This search went through 9 crystals of three elements to find one with a minimum direct gap of 1.371 eV, within 0.200 eV, with the minimum direct gap obtained for each candidate in turn from PBEsol calculations in GPAW 26.7.0.

The table below gives the formation energy for each candidate, taken from calculations made earlier.

| candidate | structure | formation energy (eV/atom) |
|---|---|---|
| Na5Br2Cl3 | C2/m | −1.78 |
| Ti3SnS8 | P-4 | −0.86 |
| Ag6HgCl8 | Fm-3m | −0.47 |
| Y4InN5 | Immm | −1.45 |
| Sr3P2O8 | R-3m | −2.95 |
| HfSnO4 | P2_1/c | −2.61 |
| Hf3SnO8 | Amm2 | −3.04 |
| MgZn2O3 | Immm | −1.84 |
| Rb3YF6 | I4/mmm | −3.23 |

The choice of the next candidate followed earlier results for crystals of three elements, in which a higher formation energy was mostly accompanied by a smaller minimum direct gap.

1. Rb3YF6 was taken first, and its minimum direct gap came out at 5.111 eV.
2. Because the last result was too high, Ti3SnS8, with a higher formation energy of −0.86 eV/atom, was calculated next and gave 1.424 eV.

With this result close enough to 1.371 eV, the search among the crystals was complete.